The volume per atom of Al2InAs3 (Imm2) should come to 24.671 Å³, within 0.010 Å³. I searched for the strain along [001] under uniaxial stress that does this, using PBEsol in VASP. We can only run it at -1, 0, +1 and +2 %.

At 0 %, the result was 24.508 Å³. The value so far is too low. We know that stretching a crystal usually gives it more volume. So I tried +1 % next. It gives 24.587 Å³. From the last two runs, a linear estimate gives roughly +2.1 %. So I ran +2 %, the nearest setting. That gave 24.667 Å³. This lies within the tolerance of the target. The search took three runs.